# Finding a wanted formation energy among crystals that contain strontium

The aim is to find, among 11 crystals that contain strontium, a crystal whose formation energy is −2.908 eV/atom within 0.100 eV/atom. We use PBEsol in VASP 6.6.1 and calculate one candidate at a time. Each candidate's mean atomic mass is available in advance, as listed below.

```
candidate   structure  mean atomic mass (u)
Sr2AuN           Cmcm                 96.55
SrRhSnO4         I4mm                 53.32
Sr3LiIrO6        R-3c                 50.73
Sr2MgWO6       P4/mbm                 47.94
SrSn2PbO6        Amm2                 62.82
SrHfSb2S2        P4mm                 95.62
SrAgSCl        P4/nmm                 65.75
SrCaZr2O6        Cmmm                 40.61
SrLa2ZrO6      P2_1/c                 55.27
SrCaTaGaO6        I-4                 47.44
SrCa           P4/mmm                 63.85
```

Earlier results for crystals that contain strontium show that those with a higher mean atomic mass mostly have a higher formation energy. This guides the choice of candidates. First we calculate SrSn2PbO6 and obtain −1.955 eV/atom. The result is above the target. Next is SrCaTaGaO6, with a lower mean atomic mass of 47.44 u, which gives −2.869 eV/atom. This crystal meets the target of −2.908 eV/atom, so the search stops after two runs.